**Selection of a crystal with a prescribed density of states near the Fermi level from films with (010) faces**

This entry documents a search among 10 films with (010) faces for a density of states near the Fermi level of 0.9 states/eV per atom (tolerance 0.1 states/eV per atom), evaluating candidates individually with PBE in VASP.

Values of mean nearest-neighbour distance from earlier calculations are available for all candidates and are shown here.

```
candidate     crystal structure                    film  mean nearest-neighbour distance (Å)
TaW(010)                      –  9 Å, Ta at the surface                                2.743
HfTiVN3(010)               Imm2                   4.4 Å                                2.098
TaNbSe3(010)             P2_1/m                   6.9 Å                                2.503
TiIrSi2(010)             Pmc2_1                   9.3 Å                                2.406
InCuTe2(010)               C2/m                   6.2 Å                                2.739
PdPtSi2(010)             Pmc2_1                  18.3 Å                                2.425
PtSi(010)                  Pnma                   9.1 Å                                2.396
Hf3CN2(010)                Immm                   6.9 Å                                2.221
TaNbSi2(010)               Amm2                   6.5 Å                                2.584
PdTeSe(010)              P2_1/c                  12.8 Å                                2.598
```

Earlier results for films with (010) faces show that those with a larger mean nearest-neighbour distance mostly have a higher density of states near the Fermi level. This guides the choice of the next candidate. Hf3CN2(010) is taken first. Its density of states near the Fermi level comes out as 0.3 states/eV per atom. Since the result is below target, TaW(010) is chosen for its larger mean nearest-neighbour distance of 2.743 Å. It gives 0.8 states/eV per atom. This crystal is the one that was sought, and the search ends here.